Search over pressure for a wanted mean nearest-neighbour distance of Mo (bcc)

This workflow looks for the pressure that brings the mean nearest-neighbour distance of Mo (bcc) to 2.7191 Å, allowing a deviation of 0.0020 Å, and answers the question with r2SCAN calculations in the unnamed plane-wave code. No runs can be made between the listed settings, which are 0, 2.5, 5, 7.5 and 10 GPa.

At 10 GPa, the starting point, the result is 2.6973 Å. The value obtained so far is too low. Because pressure usually brings the atoms closer together, the search moves to 7.5 GPa, which gives 2.7046 Å.

A linear estimate based on the last two runs gives about 2.5 GPa, and the run at the nearest available setting, 2.5 GPa, results in 2.7201 Å. Since the result falls inside the tolerance, the search is complete after three runs.

Taken together, the runs described in this section are summarised below in the order in which they were made.

```json
[
  {"pressure (GPa)": 10, "mean nearest-neighbour distance (Å)": 2.6973},
  {"pressure (GPa)": 7.5, "mean nearest-neighbour distance (Å)": 2.7046},
  {"pressure (GPa)": 2.5, "mean nearest-neighbour distance (Å)": 2.7201}
]
```